# Screening of crystals that contain gallium for a target band gap

A band gap of 2.16 eV, to within 0.09 eV, is sought among 14 crystals that contain gallium. One candidate at a time is calculated with r2SCAN in VASP.

In the following table, the formation energy known from earlier calculations is shown for each candidate.

```
candidate	structure	formation energy (eV/atom)
GaInP2	R3m	-0.405
GaB2Sb2As	Imm2	0.108
YAl2Ga3N6	P-4m2	-1.078
Al4Ga2SbAs3P2	P1	-0.530
GaRh	CsCl type	-0.725
GaIn3Te4	I422	-0.318
Al2Ga3In2BP8	Pm	-0.409
AlGa2As2P	Cm	-0.534
Al3GaAg4S8	C2	-0.851
NdGaO3	cubic perovskite	-2.749
Al2GaAs3	P-3m1	-0.189
MgScGaO4	R3m	-2.991
Ga2Mo3	P4/mbm	0.035
GaAu	Pnma	-0.228
```

Earlier results for crystals that contain gallium show that a higher formation energy mostly goes with a smaller band gap. This is used to guide the choice of candidates. The first candidate is GaB2Sb2As, and its band gap comes out as 0.57 eV. As the value lies below the target, YAl2Ga3N6 is selected, having a lower formation energy of −1.078 eV/atom. It gives 2.07 eV. The crystal looked for is thus identified, its result matching the target of 2.16 eV.